Target for TaCoIrRu (Pmmm): a density of 16.013 g/cm³, within 0.006 g/cm³. I vary the strain along [100] under uniaxial stress and calculate each setting with r2SCAN in GPAW. I can only run the calculations at -1.6, -0.8, 0, +0.8 and +1.6 %.

The first setting I try is -1.6 %. Result: 16.076 g/cm³. Stretching a crystal usually lowers its density. With the current value too high, that points me to 0 %, and the run there gives 16.017 g/cm³. Close enough to 16.013 g/cm³. I stop the search after two runs.